## Target lattice parameter b for GaS (single layer): search over share of S replaced by Te

The aim is to find the share of S replaced by Te at which GaS (single layer) has a lattice parameter b of 6.4632 Å, to within 0.0400 Å. Calculations use PBE in VASP. Calculations can be done at 0, 25, 50, 75 and 100 % only, which sets the resolution of the answer.

At 75 %, the first result is 6.9305 Å.

This is too high, and one run does not show which way to go. A second run at 25 % gives 6.4714 Å.

The result is close enough to 6.4632 Å, and no further runs are needed.